We look for the biaxial strain in the (111) plane that brings the maximum zone-centre phonon frequency without LO shift of Si (diamond) to 503.5 cm⁻¹, within 2.0 cm⁻¹, using PBEsol calculations in VASP. Each candidate setting must come from this list: -2.4, -1.2, 0, +1.2 and +2.4 %.

The first run, at −2.4 %, gives 529.2 cm⁻¹.

The search starts at an extreme setting, and the value there is too high. That leaves only one direction to go. Setting −1.2 % comes next and yields 519.3 cm⁻¹.

Fitting a straight line to the last two runs, we expect the target at about +0.7 %. The run at +1.2 %, the nearest setting, returns 503.4 cm⁻¹.

The value falls inside the tolerance around the target, which ends the search after three runs.